Using LDA in VASP, we search for the biaxial strain in the (100) plane that gives NbWO4 (Cmmm) a volume per atom of 10.69 Å³, within a tolerance of 0.02 Å³. Keep in mind that the runs are limited to -2.4, -1.6, -0.8 and 0 %.

Our first calculation is at 0 %, and it gives 11.14 Å³. So far the result is too high. We know that stretching a crystal usually gives it more volume. That points us to -1.6 %, and this run gives 10.85 Å³. Going by a straight line through the two latest runs, the target sits at about -2.48 %. We run at -2.4 % and obtain 10.70 Å³. This lands close enough to 10.69 Å³, and we stop.